A search among crystals that contain zinc for a chosen band gap

The question was which of 11 crystals that contain zinc has a band gap of 2.321 eV, within 0.080 eV. The band gap had to be calculated with HSE06@PBE in GPAW for one candidate at a time. For the structures themselves, I relied on an earlier relaxation with PBEsol.

For all candidates the mean atomic mass was already available, as follows:

| candidate | mean atomic mass (u) |
|---|---|
| Zn2GaInO5 (P6_3/mmc) | 44 |
| MgZnO2 (R3m) | 30 |
| MgZnCd2Te2S2 (P1) | 79 |
| Mg5ZnO6 (C2/m) | 24 |
| Mg3ZnSe4 (P-6m2) | 57 |
| Zn2Cd2Te2SeS (P3m1) | 90 |
| Zn2Sn3O8 (P6_3mc) | 47 |
| ZnCdHgTe3 (Imm2) | 127 |
| NaZnHBr2 (Pmmm) | 50 |
| Mg3ZnSe3S (Amm2) | 51 |
| Zn6Te2SeS3 (Pmm2) | 69 |

Earlier results for crystals that contain zinc show that those with a higher mean atomic mass mostly have a smaller band gap. I used this to guide the choice of candidates.

I began with MgZnO2, whose band gap came out as 3.459 eV. To bring the value down, the next crystal needed a higher mean atomic mass. I took Mg3ZnSe4, with 57 u, and the result was 1.566 eV. From a linear estimate through the last two results, a mean atomic mass of about 46 u would be needed. The nearest candidate left was Zn2Sn3O8, at 47 u, giving 3.228 eV. A straight line through the last two results puts the target at a mean atomic mass of about 52 u. Of the candidates left, Mg3ZnSe3S comes nearest, at 51 u, and it gave 2.203 eV. The result being too low, the next candidate was NaZnHBr2, which has a lower mean atomic mass (50 u). It gave 2.675 eV. I regret that the search ended without finding a crystal that meets the requirement. By the rule that guided it and by the results obtained, the mean atomic mass of the wanted crystal should fall between 50 u and 51 u. No untried candidate lies in that interval. Of all the crystals computed, Mg3ZnSe3S came closest, with 2.203 eV.